Searching crystals that contain beryllium for a given band gap on the k-point mesh

Find which of 17 crystals that contain beryllium has a band gap on the k-point mesh within 0.30 eV of 1.82 eV. Each candidate is calculated in turn, using PBE+U in VASP. Zero stands for any gap under 0.1 eV.

The table gives the known mean atomic mass of each candidate.

| candidate | structure | mean atomic mass (u) |
|---|---|---|
| CrBe2O4 | Pbam | 19 |
| GdZn12Be | Fm-3c | 68 |
| BeFe5O8 | F-43m | 30 |
| BeFe2O4 | Pnma | 26 |
| KGdBeF6 | P2_1/m | 35 |
| EuZn4Be4Al4 | C2/m | 43 |
| RbBe3FeF9 | P1 | 24 |
| KMnBe3F9 | P-6c2 | 21 |
| Mn5Be3Co4O16 | C2 | 28 |
| EuBe4Co4 | P4_2/nmc | 47 |
| Gd6Be15Pd8 | Fm-3m | 67 |
| VCrBeO4 | P2_1/c | 25 |
| CsBeNiF6 | Imma | 35 |
| BeCo2O4 | spinel | 27 |
| Gd3CrBeS7 | P6_3 | 63 |
| NaBe3NiF9 | P-6c2 | 20 |
| EuBe2Si2O7 | Pmn2_1 | 28 |

We are guided by earlier results for crystals that contain beryllium: where the mean atomic mass is higher, the band gap on the k-point mesh is mostly smaller. First, RbBe3FeF9: 4.32 eV. Too high, so EuZn4Be4Al4 is tried next, with its higher mean atomic mass of 43 u. Result: 0.00 eV. The result is too low, so a crystal with a lower mean atomic mass comes next: BeFe5O8, with a mean atomic mass of 30 u. It gives 0.62 eV. Since the value falls short of the target, we choose a lower mean atomic mass: VCrBeO4 (25 u), which gives 2.13 eV. From the last two results, a straight line places the target at about 26 u in mean atomic mass. We take BeFe2O4 (26 u) and obtain 2.02 eV. The result agrees with the target of 1.82 eV within the tolerance, so this is the crystal sought.